To identify which of 15 crystals that contain cadmium reaches a density of 3.03 g/cm³ within 0.20 g/cm³, the density is calculated candidate by candidate with GFN1-xTB as implemented in tblite 0.8.0. Each candidate's mean atomic mass, already known, is given in the table below.

```
candidate    structure  mean atomic mass (u)
Cd2CuAg3I8          C2                   116
CdAgC12         P6/mmm                    26
CdPb3Te2Se2        R3m                   143
CdPb5Se6          C2/m                   135
LiCdC12         P6/mmm                    19
CdCuAgI4           I-4                   113
ZnGa4CdO8         C2/m                    42
Be4CdTe5         I-4m2                    79
CdW6SiSe6          P-6                   123
CdCu2I4          I-42m                   107
Ga4CdSnO8        F-43m                    46
CdPb4Se5        I4/mmm                   134
MgGa4CdO8          R3m                    39
CdPb4Se5         I-4m2                   134
CdAg2I4          I-42m                   119
```

In earlier results for crystals that contain cadmium, crystals with a higher mean atomic mass were mostly found to have a higher density, and this was taken into account in choosing the next candidate.

The first candidate is LiCdC12, for which a density of 2.64 g/cm³ is obtained. This result is too low, so a crystal with a higher mean atomic mass is taken next: CdAgC12, with a mean atomic mass of 26 u. It gives 2.94 g/cm³. This crystal meets the target within the tolerance and is thus the one being looked for.